Reaching a target band gap in HfSeS (P-3m1) by varying the number of layers

Which number of layers gives HfSeS (P-3m1) a band gap of 0.640 eV, within 0.007 eV? We find out by calculation with PBE+D3(BJ) in VASP. Runs are available only at 1, 2, 3 and 4 layers.

The first run, at 3 layers, gives 0.602 eV. Too low so far. We cannot yet tell which way to move. The second run, at 4 layers, yields 0.583 eV. We moved in the wrong direction. The next setting, 2 layers, lies on the other side. The result is 0.642 eV. The target was 0.640 eV. This result lies within the tolerance, so we stop after three runs.